Locating the strain along [010] under uniaxial stress that yields the required density in ZnCdW2O8 (P2)

This entry records a search for the strain along [010] under uniaxial stress that brings the density of ZnCdW2O8 (P2) to 8.238 g/cm³, with a tolerance of 0.009 g/cm³. Each run uses LDA in VASP 6.6.1. Results can only be obtained for -3, -1.5, 0, +1.5 and +3 %.

A first run at +1.5 % yields 8.115 g/cm³. At this stage the result is too low. It is known that stretching a crystal usually lowers its density, so the search moved to -1.5 %, which gave 8.200 g/cm³. On a linear estimate from the two latest runs, the target lies near -2.8 %. The nearest setting is -3 %, giving 8.242 g/cm³. This lies within the tolerance, so the search ends here.